### Screening of crystals that contain selenium for a specified transverse speed of sound

To determine which of 11 crystals that contain selenium has a transverse speed of sound of 1.660 km/s (tolerance 0.050 km/s), successive PET-OMat-S calculations were performed in UPET, one candidate at a time.

The table below gives the volume per atom of every candidate as known from previous calculations.

```
candidate,structure,volume per atom (Å³)
ScAgSe2,P4/mmm,21.5
NaBiSe2,Imma,27.0
Mg5Se2S3,R3m,24.6
V4SeS7,R3m,17.9
Ga4Si2SeS,I-4,23.1
Cd4TeSe2S,P1,30.4
ZnCd3SeS3,P3m1,25.5
Li2AlInSeS3,P1,22.5
Ta3NbSe8,C2/m,22.8
GeSnTeSe,P1,29.3
Li4SeS,R-3m,16.7
```

Among crystals that contain selenium, earlier results show that a larger volume per atom generally goes with a lower transverse speed of sound. This trend guided the choice of candidates.

For the first candidate, ScAgSe2, the calculation gave 1.883 km/s. To lower the value, a candidate with a larger volume per atom was selected. Ga4Si2SeS, with 23.1 Å³, gave 3.015 km/s. Against expectation, Ga4Si2SeS took the value further from the target. The volume per atom therefore does not determine the outcome on its own, and the search proceeded. With the result above the target, the search moved to Cd4TeSe2S, whose volume per atom is larger at 30.4 Å³, and obtained 1.677 km/s. As the value lies within the tolerance, this is the crystal sought, found after three runs.